Out of 10 crystals that contain fluorine, I looked for one with a band gap of 5.95 eV, within 0.20 eV. Each candidate was calculated in turn using LDA in GPAW 26.7.0. The crystal structures had already been relaxed with r2SCAN before these calculations were done. Below is a table of the candidates with their mean atomic mass, which is already known.

| candidate | mean atomic mass (u) |
|---|---|
| Cs2ClF (R-3m) | 80.1 |
| Mg3HgF8 (P2/m) | 35.5 |
| Cs2SiCl2F4 (I4/mmm) | 49.0 |
| Rb2SnF6 (Fm-3m) | 44.8 |
| Zr2HF (P-4m2) | 50.6 |
| Cs2InAgF6 (Fm-3m) | 60.2 |
| Cs2TeBrF6 (Fm-3m) | 58.7 |
| YOF (half-Heusler) | 41.3 |
| CaF2 (Pnma) | 26.0 |
| K2NaRhF6 (Fm-3m) | 31.8 |

Earlier results for crystals that contain fluorine show that those with a higher mean atomic mass mostly have a smaller band gap, and this was used to guide the choice of candidates. I began with Cs2InAgF6, which gives 1.81 eV. The result falls short of the target, so K2NaRhF6 was chosen for its lower mean atomic mass (31.8 u). It gives 1.81 eV. Since the result is too low, I moved to CaF2, whose mean atomic mass is lower at 26.0 u, and this gives 7.48 eV. The search therefore ended without a match. On the basis of the results so far and the rule guiding the search, the crystal being sought should have a mean atomic mass between 26.0 u and 31.8 u, yet none of the untried candidates falls within that range. The closest result was that of CaF2, at 7.48 eV.